Picking out one of the crystals of four elements by its band gap

This search asks which of 10 crystals of four elements reaches a band gap of 1.06 eV, within 0.04 eV. We use LDA in SIESTA and calculate one candidate at a time.

We do not need to calculate the mean atomic mass, because it is already known for all candidates, and the table lists it.

| candidate | structure | mean atomic mass (u) |
|---|---|---|
| AlGaPN | Pmm2 | 35 |
| Y2ScAl5N8 | P1 | 29 |
| SiGe2Sn3C2 | P3m1 | 69 |
| LiCdPtSn | F-43m | 108 |
| LiZrSiP | P4/nmm | 39 |
| CaMgAsI | Pmm2 | 67 |
| CuCSN | P6_3mc | 30 |
| Al3Ga2InSb6 | Pm | 89 |
| AlInSbAs | Pmm2 | 85 |
| GeBiSbTe4 | I-4m2 | 131 |

For crystals of four elements, earlier results show that the mean atomic mass and the band gap mostly move in opposite directions, so that a higher mean atomic mass goes with a smaller band gap. We used this trend to pick the next candidate.

The first candidate is Al3Ga2InSb6, and its band gap comes out as 0.58 eV.

That lies below the target, so we move to SiGe2Sn3C2, which has a lower mean atomic mass of 69 u. The calculation gives 0.00 eV.

With SiGe2Sn3C2, the value went the wrong way, contrary to what the rule of thumb suggests. Evidently the mean atomic mass alone does not decide the outcome. We carry on. We need to bring the value up, so the next crystal should have a lower mean atomic mass. We pick Y2ScAl5N8 (29 u) and get 1.08 eV.

This crystal fulfils the target of 1.06 eV. It is the one we were looking for, found after three runs.